A search among point defects in crystals that contain zirconium for a chosen maximum gap near the Fermi level

This search aimed to find, among 11 point defects in crystals that contain zirconium, one whose maximum gap near the Fermi level came within 0.200 eV of 2.357 eV. Each candidate was calculated in turn with r2SCAN+D3(BJ) using the unnamed plane-wave code. The distance to the site's neighbours of each candidate was already known from earlier calculations and is listed below.

\begin{tabular}{lrrr}
\hline
candidate & crystal structure & defect & mean distance to neighbours (Å) \\
\hline
ZrHfO4 & P-4m2 & 25\% Y & 2.2896 \\
Zr2Hf3Se10 & P-3m1 & Te-doped, cell of 45 atoms & 2.8731 \\
Zr3HfO8 & P-4m2 & Nb-doped, cell of 48 atoms & 2.0037 \\
ZrHf2Se4S2 & Cm & Br-doped, cell of 27 atoms & 2.8179 \\
ZrHf2S6 & P-3m1 & Cl-doped, cell of 36 atoms & 2.6735 \\
ZrSO & P4/nmm & Sc-doped, cell of 24 atoms & 2.1610 \\
Sr2ZrHfO6 & I4/m & H-doped, cell of 30 atoms & 2.1337 \\
ZrS2 & CdI2 type & Te-doped, cell of 27 atoms & 2.8858 \\
SrZrTeO6 & P312 & Ti-doped, cell of 54 atoms & 1.9759 \\
Zr3TiO8 & P-43m & Hf-doped, cell of 48 atoms & 1.9896 \\
ZrTiSe2S2 & P3m1 & Br-doped, cell of 24 atoms & 2.7092 \\
\hline
\end{tabular}

Among point defects in crystals that contain zirconium, earlier results had shown that a larger distance to the site's neighbours was mostly accompanied by a smaller maximum gap near the Fermi level. I used this to choose the next candidate.

Starting with Br-doped ZrHf2Se4S2, the maximum gap near the Fermi level was found to be 1.016 eV.

The result was too low. A candidate with a smaller distance to the site's neighbours was therefore chosen, Cl-doped ZrHf2S6 at 2.6735 Å, and it gave 1.131 eV.

Since the result was too low, the next candidate was chosen with a smaller distance to the site's neighbours. This was ZrHfO4 with 25% Y (2.2896 Å), which gave 4.707 eV.

The closest value obtained was 1.131 eV, for Cl-doped ZrHf2S6. The results up to that point, read together with the rule used to choose candidates, indicated that the wanted crystal would have a distance to the site's neighbours between 2.2896 Å and 2.6735 Å. Because no remaining candidate had a distance to the site's neighbours within that range, the search was concluded after three runs without a match.